The question here is which of 14 crystals of space group P1 that contain phosphorus has a band gap of 0.38 eV to within 0.06 eV. We calculate the band gap candidate by candidate with PBE, using the unnamed code.

For reference, the table below lists the mean nearest-neighbour distance of each candidate, taken from earlier calculations.

| candidate | mean nearest-neighbour distance (Å) |
|---|---|
| Ga7Sb3As2P2 | 2.48 |
| Al2In4As5P | 2.51 |
| Al3In3Sb2AsP3 | 2.52 |
| MgZnSi2P3N | 2.05 |
| Al2GaIn3P6 | 2.43 |
| Al2Ga8Sb6AsP3 | 2.52 |
| In7Sb3As3P | 2.69 |
| In4AsPO10 | 1.84 |
| Al2In4SbAs3P2 | 2.51 |
| Nb4AsP3 | 2.55 |
| TiVP4O14 | 1.58 |
| AlIn5SbAs3P2 | 2.56 |
| Al7Sb3As3P | 2.50 |
| Al5InSbAs3P2 | 2.46 |

We are guided by earlier results for crystals of space group P1 that contain phosphorus, in which a larger mean nearest-neighbour distance mostly came with a smaller band gap.

The search starts with MgZnSi2P3N, which gives 1.43 eV. This is too high, so we turn to a crystal with a larger mean nearest-neighbour distance: Nb4AsP3, whose mean nearest-neighbour distance is 2.55 Å. It gives 0.00 eV. From a linear estimate based on the last two results, the target corresponds to a mean nearest-neighbour distance near 2.42 Å. The closest remaining candidate is Al2GaIn3P6 (2.43 Å), which yields 1.30 eV. The result exceeds the target, which points to a larger mean nearest-neighbour distance. We therefore take Al3In3Sb2AsP3 (2.52 Å) and obtain 0.00 eV. A linear estimate from the two latest results points to a mean nearest-neighbour distance around 2.49 Å, and Al7Sb3As3P (2.50 Å) is the nearest candidate still left. It gives 1.30 eV. The value lies above the target, so we move to Al2In4As5P, whose larger mean nearest-neighbour distance of 2.51 Å should help. It gives 0.35 eV. The result falls within the tolerance, so this is the crystal the search was after.